Finding the biaxial strain in the (100) plane that gives CuSnH12N2O6 (P-1) a chosen strain normal to the plane

At what biaxial strain in the (100) plane does CuSnH12N2O6 (P-1) reach a strain normal to the plane of 0.820 %, to within 0.100 %? Calculations with PET-OMat-S+D3(BJ) in UPET answer this. The set of possible runs is fixed: -3, -1.5, +1.5 and +3 %.

The search begins with a run at +1.5 %, giving -0.700 %.

The value so far is too low. Since a crystal that is stretched in a plane usually gets thinner across it, the next run moves to -3 %, which gives 1.644 %.

A straight line through the last two runs reaches the target at about -1.4 %. The nearest available setting is -1.5 %, which gives 0.809 %.

This meets the target of 0.820 % within the tolerance, so no further runs are needed.